Screening of crystals of space group I-4m2 for longitudinal speed of sound

The task is to identify which of 10 crystals of space group I-4m2 has a longitudinal speed of sound of 4.3 km/s, within 0.1 km/s. The longitudinal speed of sound is calculated for one candidate at a time with EAM in LAMMPS.

Known values of the mean atomic mass for the candidates are as follows.

```
candidate  mean atomic mass (u)
AlCuPt2                     120
Ni2PdPt                     105
FeCoNi2                      58
CoNi2Cu                      60
CoNi2Pd                      71
CoNiPt2                     127
CoNiCu2                      61
FeCo2Ni                      58
AlCu2Pt                      87
FeCoPt2                     126
```

Within crystals of space group I-4m2, earlier results show a lower longitudinal speed of sound for most of those with a higher mean atomic mass. This serves as a guide in choosing among the candidates. The first candidate is FeCo2Ni, whose longitudinal speed of sound comes out as 5.2 km/s. Since the result exceeds the target, the next candidate should have a higher mean atomic mass. This is AlCuPt2 (120 u), which gives 4.5 km/s. With the result too high, a candidate with a higher mean atomic mass is selected, namely CoNiPt2 at 127 u. It yields 4.3 km/s. The search is therefore complete, with this crystal as the result after three runs.